We search 10 nitrogen vacancies for a defect formation energy of 4.468 eV, within 0.100 eV, calculating one candidate at a time with PET-MAD-S 1.6 in UPET.

The outward shift of the neighbours of each candidate, known from earlier calculations, is listed below.

```
candidate  crystal structure                                               defect  mean outward shift of neighbours (Å)
Ti2NbMoN4              P-3m1  N vacancy (next to 3 Nb and 3 Ti), cell of 31 atoms                                  0.04
HfTaN2                 P-6m2                          N vacancy, cell of 35 atoms                                 −0.01
HfTi2N3                P-3m1           N vacancy (next to 6 Ti), cell of 23 atoms                                  0.07
Hf5N5O2                 C2/m            N vacancy (site 2 of 3), cell of 35 atoms                                  0.03
Ga2PN                   P3m1                          N vacancy, cell of 35 atoms                                  0.03
AlGaIn5N7                R3m            N vacancy (site 4 of 7), cell of 41 atoms                                 −0.08
Al2InPN2                P3m1  N vacancy (next to 3 Al and 1 In), cell of 23 atoms                                  0.06
Sc4InN5                 R-3m            N vacancy (site 1 of 3), cell of 29 atoms                                  0.10
Ta3CN2                 P-6m2                          N vacancy, cell of 23 atoms                                  0.02
Nb2W2CN3                  Pm            N vacancy (site 3 of 3), cell of 23 atoms                                  0.00
```

For nitrogen vacancies, earlier results indicate that the defect formation energy is mostly higher where the outward shift of the neighbours is larger. The choice of candidates follows this.

For the first candidate, the N vacancy in HfTi2N3, the defect formation energy comes out as 2.877 eV.

Below the target, the search moves to a larger outward shift of the neighbours and takes the N vacancy in Sc4InN5 (0.10 Å). This gives 4.430 eV.

The crystal matches the target value 4.468 eV within the tolerance, which ends the search.